Which of the crystals that contain hafnium comes closest to a target band gap?

Calculations with PBE in Quantum ESPRESSO, one candidate at a time, are used to find which of 16 crystals that contain hafnium has a band gap of 1.570 eV, within 0.200 eV. Before these calculations, the structures were relaxed with a different method, PBEsol. To guide the search, we use the mean atomic mass of each candidate, which is already available:

\begin{tabular}{lr}
\hline
candidate & mean atomic mass (u) \\
\hline
HfTlCu3Se4 (P-43m) & 99 \\
Ba3Zr2HfO9 (Cmmm) & 61 \\
HfRuPb2O6 (I4/m) & 79 \\
Hf3GeO8 (P-4m2) & 61 \\
HfSnPb2O6 (I4mm) & 81 \\
HfRuPb2O6 (Fm-3m) & 79 \\
HfTiPb2O6 (I4mm) & 74 \\
Hf2TiSnO8 (P3m1) & 54 \\
HfVNi2 (P4/mmm) & 87 \\
Hf2CO6 (C222) & 52 \\
HfTiO4 (R-3m) & 48 \\
HfSi2GeO8 (Cmm2) & 36 \\
ZrHfTi2Ge4 (P2/m) & 82 \\
SrHfRu6Si4 (P6/mmm) & 82 \\
BaHfCuO4 (I4mm) & 63 \\
ZrHf (WC type) & 135 \\
\hline
\end{tabular}

We can be guided by a trend seen before in crystals that contain hafnium: those with a higher mean atomic mass mostly have a smaller band gap.

Our first choice is HfVNi2, which gives 0.000 eV. The result is below the target. The next candidate should have a lower mean atomic mass, so we take BaHfCuO4 (63 u) and obtain 0.000 eV. The value falls short, which points to a crystal with a lower mean atomic mass. For HfSi2GeO8 (mean atomic mass 36 u) the calculation yields 2.735 eV. The linear estimate from the last two results is a mean atomic mass of about 48 u. We take HfTiO4, whose mean atomic mass of 48 u is nearest, and obtain 1.564 eV. This crystal meets the requirement, and we stop here after four runs.